At what pressure does Pd4SiGe3 (P2_1/m) have a lattice parameter c of 12.27 Å, within 0.01 Å? Calculations with PBEsol in the unnamed plane-wave code answer this. Calculations are available only at the following settings: 0, 3, 6, 9 and 12 GPa.

The search begins at 0 GPa, with a result of 12.40 Å.

Given that pressure usually shortens the lattice parameters, and that the present result is too high, the search continues with 3 GPa. The value there is 12.34 Å.

A straight line through the last two runs reaches the target at about 6.5 GPa. The nearest available setting is 6 GPa, which gives 12.28 Å.

With that, the result lies within the tolerance, and the search stops after three runs.